Calculations with PBEsol in GPAW 26.7.0 are used to find the thickness of a film with (11-20) faces at which the ionisation energy of GaAlAs2 (R3m) equals 5.207 eV to within 0.002 eV. No settings other than 4, 6, 8 and 10 Å can be run.

Starting at 10 Å, the result is 5.164 eV. Setting 6 Å was chosen next. The first run, at the end of the available range, had given a value below the target, which leaves only settings on one side. The run with 6 Å gives 5.212 eV. The results at 6 Å and 10 Å bracket the target. A run at 8 Å, between them, yields 5.206 eV. The search ends here, since the result is close enough to the target. Total: three runs.